Searching sheets that contain hafnium for a target minimum direct gap

We search 8 sheets that contain hafnium for one with a minimum direct gap of 0.5 eV within 0.1 eV, calculating the minimum direct gap with optB88-vdW in SIESTA for one candidate at a time.

Earlier calculations report the mean nearest-neighbour distance of all candidates, and the table below summarises these values.

\begin{tabular}{lr}
\hline
candidate & mean nearest-neighbour distance (Å) \\
\hline
HfSn2Se6 & 2.7382 \\
HfSe2 & 2.6889 \\
ZrHfS4 & 2.5580 \\
ZrHfP2ICl & 2.6331 \\
ZrHfSe2S2 & 2.5964 \\
HfS2 & 2.5567 \\
HfBrN & 2.3388 \\
Zr2HfSe6 & 2.6984 \\
\hline
\end{tabular}

In earlier results for sheets that contain hafnium, the minimum direct gap is mostly smaller where the mean nearest-neighbour distance is larger. This guides which candidate we examine next.

1. The search begins with HfS2, which yields 2.0 eV.
2. The value exceeds the target, and we choose Zr2HfSe6, whose mean nearest-neighbour distance is larger at 2.6984 Å. It gives 1.2 eV.
3. This is too high, so we turn to a crystal with a larger mean nearest-neighbour distance: HfSn2Se6, with 2.7382 Å, gives 0.5 eV.

This crystal meets the requirement, and no further candidates need checking.